# Thickness of a film with (110) faces required for a target electron affinity in GaAs (zinc blende)

The aim is to find the thickness of a film with (110) faces at which GaAs (zinc blende) has an electron affinity of 4.299 eV, to within 0.020 eV. Calculations were performed with rev-vdW-DF2 using VASP. The geometries used here were obtained from an earlier relaxation with PBEsol. Calculations are available only at the following settings: 4, 8, 12.1 and 16.1 Å.

Starting at 12.1 Å, the value obtained is 4.183 eV. Being too low, the result calls for a second run. With no direction known from one run, 4 Å is chosen, giving 3.901 eV. Moving in that direction led away from the target. The next calculation, at 16.1 Å, gives 4.291 eV. This value lies within the tolerance of the target, and the search stops after three runs.